RhO2 (rutile): setting the lattice parameter a by pressure

The question is which pressure brings the lattice parameter a of RhO2 (rutile) to 4.4656 Å, within 0.0020 Å. Calculations with r2SCAN in the unnamed code answer it. Runs are possible only at 0, 1.5, 3 and 6 GPa.

At 1.5 GPa, the first result is 4.4757 Å. The value so far is too high. It is known that pressure usually shortens the lattice parameters. This points to 6 GPa. The run there gave 4.4469 Å. The linear estimate from the last two runs is about 3.1 GPa. The closest setting on offer is 3 GPa. The result is 4.4659 Å. The result lies within the tolerance. No further runs are needed.